For GaIn4As5 (R3m), the pressure giving a mean nearest-neighbour distance of 2.543 Å within 0.005 Å is searched for, using PET-MAD-S 1.6 as implemented in UPET. The settings considered here are restricted to 0, 1, 2 and 4 GPa.

The first run, at 0 GPa, yields 2.583 Å.

It is known that pressure usually brings the atoms closer together. With the current value too high, the calculation was therefore repeated at 2 GPa, which yielded 2.556 Å.

The last step went in the right direction but not far enough, so 4 GPa is tried next. It gives 2.532 Å.

No setting was found that meets the target. The results for 2 GPa and 4 GPa, which are adjacent, enclose 2.543 Å, yet both lie outside the tolerance. The nearest value, 2.532 Å, is obtained with 4 GPa, and a straight line between the two results reaches the target at roughly 3.1 GPa.